Dependence of the volume per atom of Ba4P2ClF (C2/m) on the biaxial strain in the (010) plane and search for a target value

The biaxial strain in the (010) plane at which the volume per atom of Ba4P2ClF (C2/m) reaches 32.6 Å³, within 0.1 Å³, is determined from calculations with PET-MAD-S 1.6 in UPET 0.3.1. Only the settings -0.5, 0, +0.5 and +1 % could be sampled in the runs.

Starting at 0 %, the calculation yields 32.9 Å³.

Because stretching a crystal usually gives it more volume, and the current value is too high, the search was moved to -0.5 %. There, 32.6 Å³ was obtained. This result meets the target within the tolerance. The search was accordingly concluded, two runs having been made in all.